At which biaxial strain in the (001) plane does BaZrAl2O6 (P2_1/c) reach a band gap of 5.17 eV, to within 0.02 eV? This is settled by mBJ calculations run in VASP 6.6.1. The geometries used here come from an earlier relaxation with r2SCAN. Runs can be done at -2.4, -1.2, 0, +1.2 and +2.4 % only.

Starting point 0 % yields 5.11 eV. Below target so far. To find out which way to go, the next run is at -1.2 % and gives 5.03 eV.

A straight line through the last two runs reaches the target near +0.9 %. The nearest available setting is +1.2 %, which gives 5.18 eV. That is within tolerance, so the search stops here.